Among 10 films that contain silicon, one with an ionisation energy of 6.4 eV to within 0.1 eV is sought. Each candidate in turn is calculated with HSE06@PBE in GPAW. Relaxation of the crystal structures had been done with PBE before the present calculations.

Earlier calculations give the band gap of each candidate, as listed below.

```
candidate       crystal structure              film  band gap (eV)
Si2Ge(010)                   Imm2   5.9 Å, H-capped           2.17
K2SiF6(110)                 Fm-3m             5.8 Å           8.80
MgSiN2(010)                Pna2_1             9.7 Å           4.17
Si2CN4(100)                  Aea2             8.3 Å           5.03
Si5PbC6(10-10)               P31m            14.4 Å           2.39
HfSiO4(110)                 F-43m             8.7 Å           2.46
SiGe4(001)                   C2/m  11.0 Å, H-capped           1.83
Si5Ge(100)                   Imm2   7.8 Å, H-capped           1.90
ZrSiC2(11-20)                 R3m             9.9 Å           1.50
Si3Pb2C5(100)                  C2             3.7 Å           0.96
```

Previous results for films that contain silicon show band gap and ionisation energy rising mostly together, those with a larger band gap having a higher ionisation energy. This guides the selection. The search starts with Si3Pb2C5(100), which gives 4.4 eV. Since the value is too low, MgSiN2(010) is chosen next for its larger band gap of 4.17 eV. It yields 6.4 eV. The search ends with MgSiN2(010), whose value of 6.4 eV lies within the tolerance, after two runs.